## Search over pressure for the lattice parameter b of W2Se3O3 (Cmm2)

The question was at which pressure the lattice parameter b of W2Se3O3 (Cmm2) reached 9.585 Å, within 0.005 Å. It was answered with PBE+D3(BJ) calculations in the unnamed plane-wave code. Runs were available for 0, 0.5, 1 and 2 GPa, and only for these.

The first run, at 0.5 GPa, gave 9.532 Å. Too low so far. The direction could not be told from one run, so a run at 1 GPa was added, which gave 9.574 Å. Moving in the same direction, the next run was at 2 GPa, which gave 9.598 Å. Between the neighbouring settings 1 GPa and 2 GPa, the results bracketed the target of 9.585 Å, yet neither lay within the tolerance. The nearer of the two was 1 GPa, at 9.574 Å. Interpolating in a straight line gave about 1.46 GPa for the target.

The runs described above are listed below in the order in which they were carried out.

| pressure (GPa) | b (Å) |
|---|---|
| 0.5 | 9.532 |
| 1 | 9.574 |
| 2 | 9.598 |